The task is to find which of 14 crystals of two elements has a longitudinal speed of sound of 6.093 km/s, to within 0.200 km/s. Calculations with r2SCAN in GPAW 26.7.0 give the longitudinal speed of sound of one candidate at a time.

Each candidate's mean atomic mass is known in advance, as the following table shows.

```
candidate,structure,mean atomic mass (u)
BaHg,CsCl type,169
LaTl3,Cu3Au type,188
VB2,P6/mmm,24
TiSi,Cmmm,38
AlP,NiAs type,29
SiSn,wurtzite,73
TaAs,I4_1md,128
CaCl2,fluorite,37
LiAu3,Cu3Au type,149
PbS,rock salt,120
GaP,Pa-3,50
SnC,P6_3mc,65
Li3In,Fm-3m,34
SiPb3,P-4m2,162
```

The choice follows a trend from earlier results for crystals of two elements: those with a higher mean atomic mass mostly have a lower longitudinal speed of sound.

We begin with LiAu3 and obtain 3.181 km/s.

Too low, so we pick a crystal with a lower mean atomic mass. The choice is SiSn, at 73 u, which gives 5.167 km/s.

From the last two results, a linear estimate places the target at a mean atomic mass of about 38 u. We choose TiSi, whose mean atomic mass of 38 u is nearest, and obtain 6.995 km/s.

The last two results, joined by a straight line, reach the target at a mean atomic mass of about 55 u. Next comes GaP, the closest left at 50 u, which gives 6.169 km/s.

The search ends with GaP, whose value of 6.169 km/s meets the target after four runs.